Which of 9 crystals that contain bromine has a bulk modulus of 17.32 GPa, within 0.70 GPa? The bulk modulus is calculated with rev-vdW-DF2 in VASP, one candidate at a time. Earlier calculations give the formation energy of each candidate, listed below.

| candidate | formation energy (eV/atom) |
|---|---|
| HgBr (I4/mmm) | -0.56 |
| ZrPbBr6 (P312) | -1.48 |
| Be2BrCl3 (Cm) | -1.49 |
| In2BrCl (Amm2) | -0.92 |
| CdPbBr4 (P2/m) | -1.10 |
| Be2Br3Cl (Cm) | -1.33 |
| KSn2AsBr2 (P-6m2) | -0.87 |
| NiBr2 (CdI2 type) | -0.60 |
| SnPbBr6 (P312) | -0.97 |

Within crystals that contain bromine, earlier results link a higher formation energy to a higher bulk modulus in most cases. Candidates are chosen with this in mind.

We start with KSn2AsBr2: 30.64 GPa. The result exceeds the target. Moving to a lower formation energy, we take ZrPbBr6 (-1.48 eV/atom), which gives 10.53 GPa. The last two results, on a straight line, place the target near a formation energy of -1.27 eV/atom. We take Be2Br3Cl, the closest of the rest at -1.33 eV/atom, and obtain 12.20 GPa. Joining the last two results by a straight line gives a formation energy of roughly -0.87 eV/atom. Among those left, In2BrCl is nearest at -0.92 eV/atom. It yields 17.66 GPa. This crystal meets the target of 17.32 GPa, and the search stops here.